### Finding a target formation energy among crystals of space group Pm

Which of these 11 crystals of space group Pm reaches a formation energy of -0.490 eV/atom within 0.030 eV/atom? Running them in turn with revTPSS in VASP.

Known from earlier runs: the volume per atom of each candidate. See the table.

\begin{tabular}{lr}
\hline
candidate & volume per atom (Å³) \\
\hline
Ge8Sn3C & 23.7 \\
Al3InSbAsP2 & 24.5 \\
Al4SbAsP2 & 23.2 \\
In4SbAsP2 & 28.8 \\
Ni2Pt2SiGe3 & 14.3 \\
Si3Sn4C & 21.5 \\
Co2Pt2SiGe3 & 14.0 \\
Al2In2SbAsP2 & 25.8 \\
Ge8Pb3C & 24.8 \\
HfTa2NbV2C4 & 12.1 \\
Pt2Ir2SiGe3 & 15.4 \\
\hline
\end{tabular}

For crystals of space group Pm, a larger volume per atom mostly goes with a higher formation energy. That is from earlier results. We use it to pick the next candidate.

Started with Al3InSbAsP2. Got -0.290 eV/atom. Over target, so smaller volume per atom next. Candidate Si3Sn4C, volume per atom 21.5 Å³. Result: 0.187 eV/atom. Si3Sn4C moved away from the target, against the rule of thumb. So volume per atom is not all that counts. Search continues. Over target, so smaller volume per atom next. Candidate HfTa2NbV2C4, volume per atom 12.1 Å³. Result: -0.639 eV/atom. Linear estimate for volume per atom: 13.8 Å³. Co2Pt2SiGe3 is closest among those left, with 14.0 Å³. Value -0.499 eV/atom. The crystal we looked for is found. The search ends.